Using MEAM in LAMMPS, we search for the biaxial strain in the (100) plane at which the strain normal to the plane of Co5Pd3 (Pm) comes to -0.9 %, allowing a deviation of 0.1 %. Our calculations admit no settings other than -1, -0.5, +0.5 and +1 %.

The search opens with a run at +0.5 %. It yields -0.4 %. The value so far is too high. Since a crystal that is stretched in a plane usually gets thinner across it, the next run moves to +1 %, which gives -0.9 %. With this value inside the tolerance, the search stops. It takes two runs in all.